# Screening crystals that contain phosphorus by maximum zone-centre phonon frequency without LO shift

Here the goal is a maximum zone-centre phonon frequency without LO shift of 819.8 cm⁻¹, to within 20.0 cm⁻¹, among 10 crystals that contain phosphorus. I did the calculations one by one with MACE-MPA-0 in MACE. For each candidate, the mean nearest-neighbour distance is known from earlier calculations and is shown below.

| candidate | structure | mean nearest-neighbour distance (Å) |
|---|---|---|
| Cu4SiP10 | R3m | 2.233 |
| In2BAsP2 | P3m1 | 2.323 |
| AlGa7As7P | Cm | 2.458 |
| LiCdPO4 | I-4 | 1.718 |
| Mg4Cu4AsP3 | P-43m | 2.522 |
| Ga3In2P5 | R3m | 2.437 |
| Nb4AsP3 | Cm | 2.532 |
| MnRhP4 | P2/m | 2.261 |
| InSnPS6 | R3 | 2.336 |
| TaCrP2 | P3m1 | 2.313 |

For crystals that contain phosphorus, earlier results show that those with a larger mean nearest-neighbour distance mostly have a lower maximum zone-centre phonon frequency without LO shift, so I used that to guide the choice.

I began with InSnPS6. Its maximum zone-centre phonon frequency without LO shift comes out at 367.2 cm⁻¹. To bring the value up, Cu4SiP10 is chosen for its smaller mean nearest-neighbour distance (2.233 Å). Result: 412.2 cm⁻¹. That is too low. The next candidate has a smaller mean nearest-neighbour distance. It is LiCdPO4, at 1.718 Å, and it gives 953.5 cm⁻¹. I'm wrapping this up after three runs without finding a suitable crystal. The results and the search rule both put the mean nearest-neighbour distance I need between 1.718 Å and 2.233 Å, with 819.8 cm⁻¹ as the goal. Of the remaining candidates, none lies in that interval. The best I have is LiCdPO4, which came out at 953.5 cm⁻¹.